## Choosing the pressure that gives Al2Ga (C2/c) its target lattice parameter a

Which pressure gives Al2Ga (C2/c) a lattice parameter a of 4.756 Å, within 0.010 Å? Runs with PET-OMAD-S in UPET settle this. Only 0, 4, 8, 12 and 16 GPa may be used as settings for the runs.

Starting at 4 GPa, the calculation gives 4.871 Å. So far the result is too high, and pressure usually shortens the lattice parameters. This points to 8 GPa, where we obtain 4.811 Å.

Linearly, the target would lie at about 11.7 GPa. The closest setting available is 12 GPa. It gives 4.756 Å. That lies within the tolerance, and the search is complete after three runs.